This section follows a search for the pressure that brings the density of CaLi2SiO4 (I-42m) to 3.204 g/cm³, with a tolerance of 0.010 g/cm³, based on PBEsol runs in VASP. Runs are available at 0, 2.5, 5, 7.5 and 10 GPa and at no other settings, which means the setting in question can only be one of these.

At 0 GPa, the first value obtained is 2.972 g/cm³.

It is known that pressure raises the density. With the current value too low, this pointed the search toward 2.5 GPa, and the run there gave 3.047 g/cm³.

A linear estimate from the last two results places the target near 7.7 GPa. The closest setting available is 7.5 GPa, where the value is 3.179 g/cm³.

The last step went in the right direction but not far enough, so the next run goes further, to 10 GPa, and gives 3.239 g/cm³.

The search ended without a setting inside the tolerance. Between the neighbouring settings 7.5 GPa and 10 GPa, the results bracket 3.204 g/cm³, yet both miss it by too much. The closest is 7.5 GPa with 3.179 g/cm³, while linear interpolation places the target near 8.5 GPa.